## Screening of sheets that contain gallium for a specified minimum direct gap

Which of 8 sheets that contain gallium comes to a minimum direct gap of 1.99 eV, within 0.04 eV, was determined through successive rSCAN calculations in GPAW, one candidate per run. Earlier calculations give the mean nearest-neighbour distance for each candidate, as shown below.

```json
[
  {"candidate": "GaS", "mean nearest-neighbour distance (Å)": 2.34},
  {"candidate": "Ga2SeS", "mean nearest-neighbour distance (Å)": 2.40},
  {"candidate": "GaInSe2", "mean nearest-neighbour distance (Å)": 2.56},
  {"candidate": "GaN", "mean nearest-neighbour distance (Å)": 1.87},
  {"candidate": "GaSe", "mean nearest-neighbour distance (Å)": 2.45},
  {"candidate": "GaInSeS", "mean nearest-neighbour distance (Å)": 2.50},
  {"candidate": "GaTe", "mean nearest-neighbour distance (Å)": 2.55},
  {"candidate": "GaInTe2", "mean nearest-neighbour distance (Å)": 2.69}
]
```

Among sheets that contain gallium, a larger mean nearest-neighbour distance has in earlier results mostly gone with a smaller minimum direct gap, which served as a guide in choosing the next candidate. A calculation for GaInTe2, the first candidate, yields 1.73 eV. The value being too low, the search turns to GaTe, which has a smaller mean nearest-neighbour distance (2.55 Å). Its calculated value is 2.22 eV. According to a linear estimate, the target corresponds to a mean nearest-neighbour distance of about 2.62 Å. The candidate closest to this among those left is GaInSe2 (2.56 Å), with a result of 2.00 eV. Its result meets the target of 1.99 eV within the tolerance, which identifies it as the crystal sought.